Among 13 crystals that contain chlorine, we search for a band gap of 6.68 eV, with a tolerance of 0.20 eV. The band gap is calculated for one candidate after another, with revTPSS in VASP. The crystal structures were relaxed with r2SCAN before these calculations. Below is the known mean atomic mass for each candidate.

| candidate | mean atomic mass (u) |
|---|---|
| Na2Hf3Cl8 (R3m) | 66.54 |
| ZnSiCl6 (R-3) | 38.27 |
| KClO3 (P2_1/m) | 24.51 |
| Ca4CCl4 (I4/mmm) | 34.90 |
| LiCl (rock salt) | 21.20 |
| Co4AsC2Cl (P-6m2) | 46.27 |
| RbAuCl3 (C2/m) | 77.76 |
| Cs2SnPCl (P-6m2) | 90.19 |
| Cs2HfPCl (P-6m2) | 102.15 |
| In4Br3Cl (Cm) | 91.81 |
| Cs3Mg3Br5Cl4 (P-1) | 67.53 |
| Rb2Au2I3Cl3 (P1) | 105.19 |
| CsAgCl2 (Cmcm) | 77.92 |

The choice was guided by earlier results for crystals that contain chlorine. In that group, those with a higher mean atomic mass mostly have a smaller band gap. The search begins with ZnSiCl6. Its band gap is 2.63 eV. The result is below the target. The next candidate should have a lower mean atomic mass. We choose LiCl, at 21.20 u. It gives 6.68 eV. This is within the tolerance. So this crystal is the one, found after two runs.